This section determines the pressure at which Pb6SeS5 (C2/m) has a lattice parameter c of 8.4197 Å, to within 0.0090 Å, using TPSS calculations in VASP. I could run the calculations only at the following settings: 0, 1, 2 and 4 GPa.

At 0 GPa, the first calculation yielded 8.4954 Å. It is known that pressure usually shortens the lattice parameters. Because the current value was too high, this pointed to 1 GPa as the next setting, and the run there gave 8.4474 Å. A straight line through the last two runs reaches the target at about 1.6 GPa. The nearest available setting is 2 GPa, and it gave 8.4028 Å. This search found no suitable setting. For the neighbouring settings 1 GPa and 2 GPa, the results lie on either side of 8.4197 Å, each outside the tolerance. I take 2 GPa, at 8.4028 Å, as the closest, and linear interpolation suggests about 1.6 GPa.